# Finding the strain along [010] under uniaxial stress that gives TiMo (Cmmm) the mean nearest-neighbour distance we want

At what strain along [010] under uniaxial stress does the mean nearest-neighbour distance of TiMo (Cmmm) reach 2.7326 Å, to within 0.0006 Å? In this example we answer that question with SevenNet-l3i5 calculations in SevenNet 0.13.0. Each calculation has to use one of the settings listed here: -0.5, 0, +0.5 and +1 %.

The first run, at +0.5 %, gives 2.7287 Å.

The value is too low, but with only one run we do not yet know which direction to take. A second run at 0 % gives 2.7330 Å. The result is close enough to the target value of 2.7326 Å, so no further runs are needed.